The density of Al4SbAsP2 (Cm) is to be brought to 3.36 g/cm³, within 0.01 g/cm³, by a suitable choice of strain along [010] under uniaxial stress. The calculations use PET-OMAD-S in UPET. Runs are possible at -3, -1.5, 0, +1.5 and +3 %, and not at any setting in between.

The result of the first run, at 0 %, is 3.31 g/cm³. Here the value is too low, and stretching a crystal usually lowers its density. This points to −3 % as the next setting, which yields 3.36 g/cm³. This meets the target of 3.36 g/cm³ within the tolerance, and no further runs are needed.